Tuning the mean nearest-neighbour distance of BaSrTi2O6 (P4/mmm) through the biaxial strain in the (001) plane

Which biaxial strain in the (001) plane brings the mean nearest-neighbour distance of BaSrTi2O6 (P4/mmm) to 2.1633 Å, give or take 0.0020 Å? Runs with PBE in VASP settle it. The available runs cover -1.5, 0, +1.5 and +3 % and nothing in between.

Starting from 0 %, the calculation gives 2.1566 Å.

It is known that stretching a crystal usually moves its atoms apart. With the current value too low, the search moves to +3 % and obtains 2.1714 Å.

A straight line through the last two runs reaches the target at about +1.4 %. The nearest available setting is +1.5 %, which gives 2.1644 Å.

This lies close enough to the target to end the search.